Finding the biaxial strain in the (001) plane at which SiSn (Pmma) reaches a target volume per atom

Problem: for SiSn (Pmma), which biaxial strain in the (001) plane brings the volume per atom to 26.813 Å³ within 0.060 Å³? Each trial is an HSE06 calculation in VASP. We may compute the crystal at 0, +1.2, +2.4 and +3.6 % and at no other setting.

Start at +2.4 %: the result is 27.568 Å³. With the value too high and given that stretching a crystal usually gives it more volume, the search moves to +1.2 %. Result: 27.191 Å³. A straight line through the last two runs reaches the target at about 0.0 %. The nearest available setting is 0 %, which gives 26.800 Å³. Close enough to 26.813 Å³, within the tolerance. Done.